# Finding a crystal with a chosen mean nearest-neighbour distance among crystals of two elements

Here we search 10 crystals of two elements for a mean nearest-neighbour distance of 1.97 Å within 0.03 Å. We run PET-OMat-S+D3(BJ) calculations in UPET 0.3.1, one candidate after the other. We do know one thing in advance: the mean atomic mass of each candidate, listed below.

```
candidate           mean atomic mass (u)
CrI2 (Cmc2_1)                     101.93
AlP (R-3m)                         28.98
TiO2 (P2_1/c)                      26.62
Al2O3 (C2/m)                       20.39
BP (zinc blende)                   20.89
AlP (wurtzite)                     28.98
NaCl (zinc blende)                 29.22
Bi2Te3 (R-3m)                     160.15
Gd2O3 (P-3m1)                      72.50
HfO2 (P4_2/nmc)                    70.16
```

For crystals of two elements, earlier results give a useful rule: the mean atomic mass and the mean nearest-neighbour distance mostly rise together, so a higher mean atomic mass points to a larger mean nearest-neighbour distance. We let this guide the search. Our first calculation is for NaCl, with a result of 2.66 Å. To bring the result down, we pick a crystal with a lower mean atomic mass, namely Al2O3 at 20.39 u. The calculation gives 1.79 Å. From the last two results, a straight line suggests a mean atomic mass of roughly 22.22 u. Among the candidates still open, BP is closest with 20.89 u. It gives 1.95 Å. This result agrees with 1.97 Å within the tolerance, and the search ends with this crystal after three runs.